## Search among crystals of space group C2/m for a given formation energy

We seek, among 11 crystals of space group C2/m, one whose formation energy is −1.785 eV/atom within 0.070 eV/atom, calculating the formation energy of one candidate at a time with PBEsol in Quantum ESPRESSO 7.5.

Each candidate, with its mean atomic mass, which is already known:

| candidate | mean atomic mass (u) |
|---|---|
| Sc6AlInN8 | 32.7 |
| Fe2P2O7 | 26.0 |
| Zr2TiTaO8 | 44.9 |
| ZrTi7N8 | 33.6 |
| Fe4Ni3Pt | 74.3 |
| CaZnAg | 71.1 |
| Ru3PbO8 | 53.2 |
| FeCo6Pt7 | 126.8 |
| Hf4ZnAu | 162.7 |
| YInCu2O4 | 49.4 |
| MoP2 | 52.6 |

The choice is guided by earlier results for crystals of space group C2/m, in which those with a higher mean atomic mass mostly also have a higher formation energy.

For ZrTi7N8, the first candidate, the formation energy is −1.936 eV/atom.

Too low. Next candidate, higher in mean atomic mass: Zr2TiTaO8 (44.9 u), with −3.180 eV/atom.

Against the rule of thumb, Zr2TiTaO8 moved the result away from the target. Mean atomic mass alone does not decide, and the search goes on. Since the last result is too low, the next candidate has a higher mean atomic mass: FeCo6Pt7, at 126.8 u, giving −0.100 eV/atom.

Estimate (straight line, last two results): mean atomic mass of 82.0 u. Remaining candidate closest to it: Fe4Ni3Pt, 74.3 u. Result: −0.100 eV/atom.

Above the target, so the choice moves to a lower mean atomic mass. YInCu2O4 (49.4 u) gives −1.776 eV/atom.

This meets the target of −1.785 eV/atom, so the search ends with this crystal.